Which of 10 aluminium-doped crystals has a substitution energy of −0.38 eV, within 0.05 eV? The substitution energy is calculated with LDA in CP2K, one candidate at a time.

Values of the change in volume per atom from earlier calculations are given below for all candidates.

```
candidate  crystal structure                                                                defect  change in volume (%)
GeBiSbTe4                R3m                                            Al-doped, cell of 28 atoms                −0.598
Si3Ge4Sn                P3m1                                            Al-doped, cell of 32 atoms                −1.283
Si7Sn                   Amm2                                            Al-doped, cell of 32 atoms                −1.036
Si2Ge                   P3m1                                            Al-doped, cell of 24 atoms                 1.133
Si                       R-3                                            Al-doped, cell of 32 atoms                 0.338
CdHgTeSe                 R3m                                            Al-doped, cell of 28 atoms                −0.339
ZnSiAsP                   Cc                                            Al-doped, cell of 32 atoms                 0.675
SiGeO4                  Cmmm                                            Al-doped, cell of 24 atoms                 1.754
NiSi2                 I4/mmm  Al-doped, −0.75% biaxial strain in the (001) plane, cell of 24 atoms                 3.326
Si3Ge                   P2/m                                            Al-doped, cell of 32 atoms                 0.787
```

Earlier results for aluminium-doped crystals show that those with a larger change in volume per atom mostly have a higher substitution energy. This guides the choice.

1. Al-doped Si2Ge is calculated first and gives a substitution energy of 0.86 eV.
2. The value lies above the target. Next comes Al-doped GeBiSbTe4, which has a smaller change in volume per atom, namely −0.598 %, and gives −0.35 eV.

This crystal is the one sought, and the search ends.